Runs with SCAN in GPAW are used to find a crystal with a minimum direct gap of 2.93 eV, within 0.08 eV. There are 12 crystals of space group P3m1 that contain sulfur to choose from, and they are calculated one at a time. The structures used here come from an earlier relaxation with r2SCAN. The mean atomic mass is known for all candidates. The table lists it.

| candidate | mean atomic mass (u) |
|---|---|
| CdPbSeS | 108 |
| Zn3HgS4 | 66 |
| ScAgS2 | 54 |
| LiScS2 | 29 |
| Cd2HgS3 | 87 |
| ScCuS2 | 43 |
| Zn3SeS2 | 57 |
| Cd3SeS2 | 80 |
| HgPb3S4 | 119 |
| Mg3HgS4 | 50 |
| Cd3HgS4 | 83 |
| Zn3BeS4 | 42 |

The choice of candidates is guided by earlier results. For crystals of space group P3m1 that contain sulfur, those with a higher mean atomic mass mostly have a smaller minimum direct gap.

The first run is for Zn3HgS4. It gives 1.22 eV.

The result is too low. So the search turns to a lower mean atomic mass. The choice is LiScS2, at 29 u. Its result is 2.96 eV.

The result matches the target of 2.93 eV within the tolerance. The search ends with this crystal.